## The transverse strain of Mg8SeS7 (P3m1) as a function of strain along [0001] under uniaxial stress

The aim here is to find the strain along [0001] under uniaxial stress that gives Mg8SeS7 (P3m1) a transverse strain of 0.16 %, within 0.03 %. I ran the calculations with PBEsol in VASP 6.6.1. The settings are limited to -1, -0.5, +0.5 and +1 %, so any run has to use one of them.

The first run, at +0.5 %, gave -0.15 %.

At this point the result was too low. It is known that a crystal that is stretched in one direction usually shrinks across it, and that told me which side to search on. The next setting was -0.5 %, with a result of 0.15 %. Since this lies within the tolerance, no further runs were needed. The search took two runs in total.